## Finding the strain along [1-100] under uniaxial stress that gives Si (P6_3/mmc) its target mean nearest-neighbour distance

This memo tracks a search: for Si (P6_3/mmc), what strain along [1-100] under uniaxial stress brings the mean nearest-neighbour distance to 2.3375 Å within 0.0010 Å? Each run uses PBEsol in GPAW 26.7.0. Keep in mind that the calculations can only be done at -1.2, 0, +1.2 and +2.4 %.

We start at +2.4 % and get 2.3587 Å. So far the result is too high. We know that stretching a crystal usually moves its atoms apart, so that points to 0 % as the next setting. It gives 2.3507 Å. Still short of the target after a step in the right direction, we continue to −1.2 %, which gives 2.3378 Å. Good enough: it is inside the tolerance band around 2.3375 Å, so no further runs are needed.